Screening crystals of three elements for a target bulk modulus

Goal: a bulk modulus of 158.76 GPa, within 5.00 GPa, among 15 crystals of three elements. One candidate per run, calculated with MACE-MPA-0+D3(BJ) in MACE 0.3.16.

The mean nearest-neighbour distance of every candidate is known from earlier calculations and is listed below.

| candidate | mean nearest-neighbour distance (Å) |
|---|---|
| GaTlS2 (P3m1) | 2.4849 |
| GeC2O6 (C2) | 1.4271 |
| Ga2TeSe (R3m) | 2.4986 |
| Al3GaSe6 (R3) | 2.5001 |
| CuAgCl2 (P4/mmm) | 2.6541 |
| Al2CdTe4 (spinel) | 2.7907 |
| In5Sb2As3 (R3m) | 2.6852 |
| CdPbI4 (P2/m) | 3.0604 |
| Sn4S7O (P1) | 2.3761 |
| Ca3MgSi2 (Pn-3m) | 2.9785 |
| La4N2O3 (Pnnm) | 2.3981 |
| Ge3Sn3N8 (Imm2) | 1.9970 |
| NaTaO3 (P4/mbm) | 2.0925 |
| LuGaO3 (R3c) | 1.9940 |
| PtSnS4 (P-3m1) | 2.4834 |

Within crystals of three elements, candidates with a larger mean nearest-neighbour distance have mostly shown a lower bulk modulus in earlier results, which directs the selection.

First, CuAgCl2 is calculated. Its bulk modulus is 55.12 GPa. Since the value is too low, the next candidate is LuGaO3, whose mean nearest-neighbour distance is smaller (1.9940 Å). Result: 158.66 GPa. The crystal therefore meets the target 158.76 GPa, which completes the search.